This search looks for the share of Ga replaced by Al that brings the volume per atom of Ga3In5Sb5P3 (Pm) to 28.841 Å³ within 0.006 Å³. All runs use PBEsol in VASP. The available settings were limited to 0, 33.3, 66.7 and 100 %.

The search begins at 0 %, with a result of 28.711 Å³. With the first setting already at the limit of the range and its result too low, every remaining candidate lies on one side. Next in line is 33.3 %, with a result of 28.764 Å³. According to a straight line through the two latest runs, the target should be met near 82 %. The nearest setting, 66.7 %, gives 28.816 Å³. The direction was right, the distance not. At 100 %, further on, the result is 28.839 Å³. This is within the tolerance, and the search ends after four runs.